Aim: find which of 11 crystals that contain nickel reaches a Young's modulus of 141 GPa, give or take 3 GPa. Method EAM, program LAMMPS, one crystal at a time.

Earlier calculations give the following mean nearest-neighbour distance for the candidates:

\begin{tabular}{lrr}
\hline
candidate & structure & mean nearest-neighbour distance (Å) \\
\hline
Fe6Co5Ni & Cmmm & 2.455 \\
Fe3Co2Ni6Pd & Pm & 2.488 \\
CoNiCu2 & Cmmm & 2.516 \\
Ni2Pd & P-3m1 & 2.528 \\
Ni2AuPd & I-4m2 & 2.663 \\
NiCu3Pt2 & Cm & 2.529 \\
Co10NiPd5 & Pm & 2.533 \\
Ti4NiCu5 & P4/mmm & 2.624 \\
FeCoNiPd & Pmm2 & 2.532 \\
Co2NiPd & P2\_1/m & 2.515 \\
Co3Ni2Pd5 & Cmmm & 2.636 \\
\hline
\end{tabular}

For crystals that contain nickel, earlier results suggest that the Young's modulus is mostly lower where the mean nearest-neighbour distance is larger. I pick candidates on that basis.

I start with FeCoNiPd: 136 GPa.

Too low. I switch to a smaller mean nearest-neighbour distance, choosing CoNiCu2 at 2.516 Å: 177 GPa.

Linear estimate: a mean nearest-neighbour distance of about 2.530 Å. Among the remaining crystals NiCu3Pt2 comes closest at 2.529 Å. It gives 137 GPa.

A straight line through the last two results puts the target at a mean nearest-neighbour distance of about 2.528 Å. Of the candidates left, Ni2Pd is nearest (2.528 Å), and it gives 143 GPa.

That is the one. I stop here.